### A search over crystals of space group P-31m that contain oxygen for a target shear modulus

Take 12 crystals of space group P-31m that contain oxygen. We look for a shear modulus of 37 GPa, with a tolerance of 2 GPa. We calculate one crystal after another with MACE-MPA-0 in MACE 0.3.16.

Earlier calculations already give the volume per atom for each candidate. The table shows them.

| candidate | volume per atom (Å³) |
|---|---|
| LiInPb2O6 | 13.5 |
| SrCaSb4O12 | 14.5 |
| LiGaPb2O6 | 12.4 |
| PbAs2O6 | 13.3 |
| LiAlPb2O6 | 11.9 |
| Al5InAg6O12 | 12.1 |
| Ti6NO2 | 12.2 |
| Zr4Al2CO | 16.8 |
| AlIn5Ag6O12 | 14.7 |
| MnP2O6 | 9.6 |
| SnSb2O6 | 14.9 |
| ScGaCu2O4 | 12.3 |

We can lean on earlier results for crystals of space group P-31m that contain oxygen. In those, the shear modulus is mostly lower where the volume per atom is larger. So we pick candidates with that in mind.

First up is LiInPb2O6, which gives 52 GPa.

The value is above the target. Next comes a crystal with a larger volume per atom: SnSb2O6, at 14.9 Å³. Its result is 36 GPa.

That does it. SnSb2O6 gives 36 GPa, which counts as 37 GPa. We needed two runs.